## Solution: a crystal among crystals that contain calcium with a set minimum direct gap

Which of 11 crystals that contain calcium has a minimum direct gap of 3.81 eV, within 0.20 eV? The minimum direct gap is calculated with PBE0@PBE in GPAW 26.7.0, one candidate at a time. All crystal structures had first been relaxed with PBEsol, and the calculations start from these. The mean atomic mass of every candidate is already known and is listed below.

```
candidate   structure  mean atomic mass (u)
Ca2ZrSnO6       Fm-3m                    39
K2Ca2BrCl5       Cmmm                    42
CaS         rock salt                    36
Ca2PbO4          Pbam                    50
CaZnC2O6          R-3                    23
Ca3AsN           Pnma                    42
Ca4Sb2O        I4/mmm                    60
CaZnO2          P-4m2                    34
Ca3SbAs         Pm-3m                    63
Ca2OsH6         Fm-3m                    31
SrCaO4           I422                    32
```

Among crystals that contain calcium, a higher mean atomic mass mostly goes with a smaller minimum direct gap, according to earlier results. We use this to choose the next candidate. The first candidate is Ca4Sb2O, with a minimum direct gap of 2.68 eV. The value falls short of the target, which points to a crystal with a lower mean atomic mass. Ca2PbO4 has 50 u, and its calculation gives 3.73 eV. Its value matches the target of 3.81 eV within the tolerance, and the search stops after two runs.